We seek the strain along [001] under uniaxial stress at which the volume per atom of Cu3AsSe4 (I-42m) equals 21.034 Å³ to within 0.007 Å³. The calculations use PBEsol as implemented in VASP. Runs are limited to -1.5, -0.75, 0, +0.75 and +1.5 %, and no intermediate settings are available.

At +1.5 %, the starting point, the result is 21.120 Å³. So far the value is too high. It is known that stretching a crystal usually gives it more volume. The search therefore moves to +0.75 %, which gives 21.088 Å³. From the last two runs, a linear estimate puts the target at roughly -0.52 %. The run at -0.75 %, the nearest available setting, gives 21.022 Å³. As the target lies between what was found at -0.75 % and at +0.75 %, the search continues at 0 %, which gives 21.055 Å³. No setting meets the tolerance. The target of 21.034 Å³ lies between the results for the neighbouring settings -0.75 % and 0 %, but neither is close enough. The closer of the two is -0.75 %, with 21.022 Å³, and a straight line between the two results reaches the target at about -0.48 %.